I used PBEsol in VASP to find which of 8 gallium-doped crystals reaches a substitution energy of 1.062 eV. The tolerance was 0.040 eV, and each run covered one candidate. Earlier calculations give the distance to the site's neighbours of each candidate. Here they are:

| candidate | crystal structure | defect | mean distance to neighbours (Å) |
|---|---|---|---|
| Al3Ag | Cmmm | Ga-doped, cell of 32 atoms | 2.857 |
| Al2Fe3Si3 | P-1 | Ga-doped, cell of 32 atoms | 2.560 |
| SiSn | P3m1 | Ga-doped, cell of 24 atoms | 2.519 |
| Zr2HfSiO8 | I-4 | Ga-doped, cell of 48 atoms | 1.853 |
| ZnAl4Pd | R-3m | Ga-doped, cell of 24 atoms | 2.635 |
| TiNbAl2Ru4 | P4/mmm | Ga-doped, cell of 32 atoms | 2.630 |
| Cd3TeSeS | P3m1 | Ga-doped, cell of 36 atoms | 2.497 |
| TiTaAl12Mo2 | I4/mmm | Ga-doped, cell of 32 atoms | 2.783 |

For gallium-doped crystals, earlier results link the two properties in opposite directions. Those with a larger distance to the site's neighbours mostly have a lower substitution energy. I picked candidates on that basis.

I started with Ga-doped ZnAl4Pd, which gives −0.057 eV. The value is too low. Next came Ga-doped Cd3TeSeS, with a smaller distance to the site's neighbours of 2.497 Å. That gives 0.828 eV. The result is below the target. I moved to a crystal with a smaller distance to the site's neighbours, Ga-doped Zr2HfSiO8 with 1.853 Å. It comes out at 4.831 eV. The short answer is that the search found nothing. In total it took three runs. Based on what we computed and on the search rule, the distance to the site's neighbours we need lies between 1.853 Å and 2.497 Å. I went through the candidates we had not tried yet. None of them has a distance to the site's neighbours in that range. The best we got was 0.828 eV, for Ga-doped Cd3TeSeS.